Finding the biaxial strain in the (001) plane that gives CoCuAg2 (Pmm2) the wanted density of states near the Fermi level

This entry tracks the search for the biaxial strain in the (001) plane that brings the density of states near the Fermi level of CoCuAg2 (Pmm2) to 0.914 states/eV per atom, within 0.007 states/eV per atom, using PBEsol calculations in GPAW. We only have calculations at -3, -1.5, 0, +1.5 and +3 %, so those are the settings to choose from.

At -3 %, the first result is 0.887 states/eV per atom. At the end of the range, the first run gave a value that is too low. That leaves settings on one side only. Next is -1.5 %, which gives 0.917 states/eV per atom. That is within the tolerance, so the search stops here. An interpolation between the runs puts the exact value of 0.914 states/eV per atom at about -1.65 %.